## Share of Pt replaced by Pd and the lattice parameter b of Pt4Si3Ge (Pm): locating a target value

Exercise: at which share of Pt replaced by Pd does the lattice parameter b of Pt4Si3Ge (Pm) reach 3.595 Å, within 0.007 Å? We answer this with calculations using PBEsol in VASP. The allowed settings are 0, 25, 50, 75 and 100 %. We cannot run a calculation at any other setting.

Start with 0 %. The calculation returns 3.623 Å.
The first run used a setting at one end of the range, and its value is too high. Only settings on one side remain. The next run uses 25 %. It gives 3.593 Å.
This value is close enough to the target of 3.595 Å. The search stops here.